### Screening crystals of four elements by band gap

Calculations with MS2 in VASP are used, one candidate at a time, to find which of 9 crystals of four elements reaches a band gap of 1.81 eV, allowing 0.06 eV. The crystal structures used here had been relaxed beforehand with r2SCAN. What is known beforehand is the mean atomic mass of each candidate, as given below.

\begin{tabular}{lrr}
\hline
candidate & structure & mean atomic mass (u) \\
\hline
TaZn2SbAs4 & Pmm2 & 92 \\
YScInN3 & C2/m & 48 \\
TaNb2AsO10 & Pm & 43 \\
AlIn2SbAs2 & Imm2 & 88 \\
Ga4B2Sb3N3 & Cm & 59 \\
Zn2SiGeP4 & Pc & 44 \\
Rb2TeBrF6 & Fm-3m & 49 \\
TaPb2BiO6 & P4/mmm & 90 \\
AlGa2In2As5 & R3m & 77 \\
\hline
\end{tabular}

Earlier results for crystals of four elements point to a tendency for the band gap to be smaller when the mean atomic mass is higher, and the search makes use of this.

1. The crystal AlIn2SbAs2 comes first, and its band gap turns out to be 0.31 eV.
2. That is too low, so a crystal with a lower mean atomic mass is chosen next: Zn2SiGeP4, whose mean atomic mass is 44 u. It gives 1.45 eV.
3. Since the result lies below the target, the next candidate should have a lower mean atomic mass. The crystal TaNb2AsO10, with 43 u, gives 1.82 eV.

This meets the target of 1.81 eV within the tolerance, so this crystal is the match, after three runs.